**Share of Ge replaced by Si required for a target lattice parameter b of Ge3Sn3N8 (Imm2)**

The share of Ge replaced by Si is sought at which Ge3Sn3N8 (Imm2) has a lattice parameter b of 6.222 Å within 0.006 Å. Each run is a SevenNet-l3i5+D3(BJ) calculation in SevenNet 0.13.0. The accessible settings are limited to 0, 33.3, 66.7 and 100 %.

The first run, at 100 %, gives 6.093 Å. The first run sat at one end of the settings and fell short of the target. Only one side is left to search, so 33.3 % comes next, with 6.182 Å.

A straight line through the last two runs reaches the target at about 3 %. The nearest available setting, 0 %, gives 6.222 Å. The result is within the tolerance, so the search stops here, after three runs.